### Finding a crystal with a chosen minimum direct gap among crystals that contain lead

We have 12 crystals that contain lead and want the one whose minimum direct gap is 0.57 eV, give or take 0.09 eV. Each candidate is calculated separately with LDA in FLEUR MaX-R8.1. Before these calculations, the structures had been relaxed with a different method, PBEsol. Here are the candidates with their mean atomic mass, which is known beforehand.

| candidate | structure | mean atomic mass (u) |
|---|---|---|
| LaNbPb2O6 | Fm-3m | 74.2 |
| ZnPbO2 | P4/nmm | 76.1 |
| PbTiO3 | cubic perovskite | 60.6 |
| SrTiSnPbO6 | Pmmm | 55.7 |
| Pb4Te3Se | P4/mmm | 161.3 |
| Ba2PbO4 | I4/mmm | 78.0 |
| Cs2SnPbI6 | P4/mmm | 135.3 |
| CdPbSe2 | P-4m2 | 119.4 |
| TiSnPb2O6 | P4/mmm | 67.7 |
| Pb3Te2Se | P-6m2 | 159.3 |
| HfPbO3 | P4mm | 86.7 |
| Zr3PbO4F6 | Fm-3m | 47.1 |

What helps in picking candidates is that, for crystals that contain lead, earlier results mostly pair a higher mean atomic mass with a smaller minimum direct gap.

I started with TiSnPb2O6, which gives 1.78 eV. That is too high, so the next candidate should have a higher mean atomic mass: CdPbSe2, with 119.4 u. It gives 0.97 eV. Drawing a straight line through the last two points, the target sits near a mean atomic mass of 144.9 u. The closest remaining crystal is Cs2SnPbI6, at 135.3 u, which gives 0.59 eV. So this crystal is the one, found after three runs.